Using r2SCAN in VASP 6.6.1, the density is calculated candidate by candidate until one of the 11 crystals of the WC type comes within 0.4 g/cm³ of 7.5 g/cm³.

The mean atomic mass is already known for every candidate and is listed below.

```
candidate,mean atomic mass (u)
ZrC,51.6
WC,97.9
PdTe,117.0
CoIr,125.6
ScZr,68.1
MnZn,60.2
KPt,117.1
AlSn,72.8
SiSe,53.5
PtSe,137.0
MgO,20.2
```

Guided by earlier results for crystals of the WC type, the search assumes that a higher mean atomic mass mostly means a higher density.

The first candidate is SiSe, and its density comes out as 4.4 g/cm³.

That is too low, so a crystal with a higher mean atomic mass comes next: AlSn, with 72.8 u. It gives 4.9 g/cm³.

The result falls short of the target. Moving to a higher mean atomic mass, the next candidate is WC (97.9 u), which gives 15.5 g/cm³.

Search result: no match. Based on the results so far and the rule that guided the search, the wanted crystal should have a mean atomic mass between 72.8 u and 97.9 u, but none of the untried candidates falls in that range. The closest value came from AlSn, at 4.9 g/cm³.